## Pressure as a control on the density of AlNi3 (Fm-3m)

To determine the pressure that gives AlNi3 (Fm-3m) a density of 7.67 g/cm³ (within 0.02 g/cm³), I performed calculations with MACE-MPA-0 in MACE. The available data are limited to the settings 0, 3, 6 and 12 GPa.

The first run, at 0 GPa, gives 7.44 g/cm³. The value so far is too low. Since pressure raises the density, I move to 3 GPa, which gives 7.56 g/cm³. Drawing a straight line through the two most recent points, I expect the target at about 5.8 GPa. The nearest setting I can use is 6 GPa, giving 7.67 g/cm³. That is close enough to 7.67 g/cm³, and the search is complete.